# Finding the right share of Te replaced by S for the volume per atom of MgTe (wurtzite)

In this part we want to find the share of Te replaced by S at which the volume per atom of MgTe (wurtzite) reaches 22.5 Å³, within 0.5 Å³. To answer this we ran calculations with PBEsol in VASP. Our choice was restricted to the settings we could actually run, which were 0, 25, 50, 75 and 100 %.

The first run, at 50 %, gives 27.4 Å³. The result is too high. With only one point the direction is unclear, so we checked 100 % as well: 22.5 Å³. This meets the target of 22.5 Å³ within the tolerance, which ends the search.